Determination of the shear strain between [110] and [001] at which InP (zinc blende) attains a target mean nearest-neighbour distance

The question addressed was at which shear strain between [110] and [001] the mean nearest-neighbour distance of InP (zinc blende) attains 2.533 Å, within 0.001 Å. It was answered by PBEsol calculations performed with GPAW. The accessible settings are restricted to 0, +1.2, +2.4 and +3.6 %, and no runs are possible at any other value.

A first calculation was made at 0 %, yielding 2.542 Å. A value above the target was obtained in the first run, which used a setting at one end of the range. The search is therefore continued on the one remaining side, with +2.4 %. The result is 2.533 Å. The tolerance is met, and the search is concluded with two runs in total.